### Finding the pressure that gives InCuAg (P-6m2) a chosen lattice parameter a

We seek the pressure at which InCuAg (P-6m2) has a lattice parameter a of 4.563 Å, within 0.006 Å. The calculations use PET-MAD-S 1.6 in UPET 0.3.1. We can run the calculation at 0, 3, 6 and 9 GPa, and at no other setting.

At 0 GPa, the first run yields 4.605 Å. The value so far is too high. We know that pressure usually shortens the lattice parameters. The next setting is therefore 6 GPa. It gives 4.521 Å. Draw a straight line through the last two points. It meets the target near 3.0 GPa. At 3 GPa, the closest setting, we get 4.560 Å. The target of 4.563 Å is met within the tolerance. The search stops here.